This section looks among 13 crystals that contain nitrogen for one whose density lies within 0.20 g/cm³ of 6.26 g/cm³. Each candidate was calculated in turn with r2SCAN in VASP 6.6.1.

The mean atomic mass of each candidate is already known and is listed below.

```
candidate          mean atomic mass (u)
Y2ScAlN4 (I4/mmm)                    38
MgSiGeSnN4 (Pm)                      37
TaSN (P2_1/c)                        76
BaNbNO2 (P4mm)                       55
Li6NCl3 (P-3m1)                      16
Zr2Ti3N5 (C2/m)                      40
AlIn3N4 (R-3m)                       53
Nb3VN4 (R-3m)                        48
Ti3Nb2N5 (Immm)                      40
Sc2GaN3 (Immm)                       34
ZrMo2N3 (Immm)                       54
Hf2NbCN2 (Imm2)                      82
Al2B4PN5 (P3m1)                      17
```

The choice was guided by earlier results for crystals that contain nitrogen, in which a higher mean atomic mass mostly came with a higher density.

A first calculation for Y2ScAlN4 gave 5.03 g/cm³.

To bring the value up, I chose AlIn3N4, whose mean atomic mass is higher at 53 u. Its result was 7.68 g/cm³.

A straight line through the last two results put the target at a mean atomic mass of about 45 u. Of the remaining candidates, Nb3VN4 came nearest (48 u) and gave 7.83 g/cm³.

The result for Nb3VN4 moved away from the target, against the rule of thumb, so the mean atomic mass is not all that counts. As the result was above the target, the next candidate needed a lower mean atomic mass. Zr2Ti3N5, with 40 u, gave 6.20 g/cm³.

Its value matches the target of 6.26 g/cm³ within the tolerance, so this is the crystal I was looking for.